Aim of this series: the thickness of a film with (11-20) faces giving BN (wurtzite) an ionisation energy of 7.1 eV within 0.1 eV, found from runs with HSE06@PBE in GPAW. Before these runs, the structures had been relaxed using PBE. Only the settings 3.8, 6.4, 8.9 and 11.5 Å were available for runs.

The series began at 6.4 Å, with a result of 7.4 eV.

Since the value was too high and one run gave no direction, the next run was placed at 8.9 Å. Result: 7.5 eV.

Since the last step had gone the wrong way, a run on the other side, at 3.8 Å, was made next. It gave 7.1 eV.

The search ended here, since the result was inside the tolerance. Total: three runs.